Searching films with (010) faces for a target ionisation energy

The ionisation energy of 12 films with (010) faces is calculated one by one with PBE in Quantum ESPRESSO until one comes within 0.200 eV of 6.057 eV. The crystal structures had been relaxed with PBEsol before these calculations. Earlier calculations give the following band gap for each of the candidates.

```
candidate      crystal structure                               film  band gap (eV)
GeSnO4(010)                 Cmmm                              6.6 Å            1.4
Si3GeBr(010)                   –  13 Å, H-capped, Br at the surface            0.5
AlIn2N3(010)                Imm2                             20.3 Å            0.6
RuAs2(010)                  Pnnm                             15.4 Å            0.2
RuP2(010)                   Pnnm                             11.7 Å            0.5
CdAs(010)                      –             8 Å, As at the surface            0.7
YSc2N3(010)                 Immm                              6.9 Å            0.2
NbAlO4(010)                 Pnc2                             11.5 Å            3.0
AlGaInN3(010)                 Cm                             14.7 Å            1.3
ZnGeN2(010)               Pna2_1                              9.6 Å            1.7
LiC(010)                    Immm                             12.0 Å            2.7
Ba2CuO3(010)                Immm                              8.2 Å            0.7
```

Since earlier results for films with (010) faces show a larger band gap mostly going with a higher ionisation energy, the band gap is used to guide the choice.

AlIn2N3(010) is calculated first. Its ionisation energy is 5.093 eV. With the value too low, a candidate with a larger band gap follows. AlGaInN3(010), whose band gap is 1.3 eV, gives 5.225 eV. This is below the target, and ZnGeN2(010) is chosen next for its larger band gap of 1.7 eV. It yields 5.974 eV. The target is reached with ZnGeN2(010), at 5.974 eV. In total, three runs were made.